## Dependence of the transverse strain of Sr2H2BrCl (P4mm) on strain along [100] under uniaxial stress

Using LDA in SIESTA, we search for the strain along [100] under uniaxial stress at which Sr2H2BrCl (P4mm) has a transverse strain of -0.21 %, to within 0.05 %. Calculations are available only at -1.6, -0.8, +0.8 and +1.6 %.

We begin at -1.6 %, which gives 0.53 %. It is known that a crystal that is stretched in one direction usually shrinks across it. As the result was too high, the search moved to +0.8 % and obtained -0.23 %. The target of -0.21 % is thus met within the tolerance, and the search stops here. Exactly -0.21 % would follow at about +0.737 %, by interpolation between the runs.